The aim is to find the biaxial strain in the (0001) plane that gives MgMoN2 (P6_3/mmc) a lattice thermal conductivity at 300 K of 63 W/(m K), within 1 W/(m K). This is worked out with a series of calculations using PET-MAD-S 1.6 in UPET 0.3.1. Runs are possible at -2, -1, 0, +1 and +2 %, and at no other settings.

We start at 0 % and get 50 W/(m K). The value is below the target, and it is not yet clear which way the setting should change. At +1 % the result is 44 W/(m K). A straight line through the last two runs reaches the target at about -2.2 %. The nearest available setting is -2 %, which gives 62 W/(m K). That is close enough, and the search ends.